## Selection of a crystal from crystals of space group P3m1 that contain palladium by its elastic constant C33

A crystal with an elastic constant C33 of 252 GPa, to within 4 GPa, is to be found among 12 crystals of space group P3m1 that contain palladium. Each candidate is calculated in turn with PBEsol in the unnamed plane-wave code.

Listed below, for each candidate, is the formation energy as obtained in earlier calculations.

```
candidate,formation energy (eV/atom)
NiAuPdSn,-0.0635
InAuPd2,-0.0631
AuPdSnSb,-0.3309
InCuPd2,-0.0132
CuAuPd2Sn,-0.1285
In3NiPd,-0.3375
AuPd2Sn,-0.0182
GaAuPdSn,-0.3523
CuAuPdSn2,-0.2261
AgPdSnSb,-0.2618
InAu2PdSb,-0.1032
InAuPd2Sn,-0.4171
```

The choice was guided by earlier results for crystals of space group P3m1 that contain palladium, in which the elastic constant C33 is mostly higher where the formation energy is higher.

1. First, GaAuPdSn is calculated, giving an elastic constant C33 of 134 GPa.
2. The last value lies below the target. Moving to a higher formation energy, InCuPd2 (-0.0132 eV/atom) is calculated, and 254 GPa is obtained.

The target 252 GPa is thereby met, so this crystal was taken as the one looked for.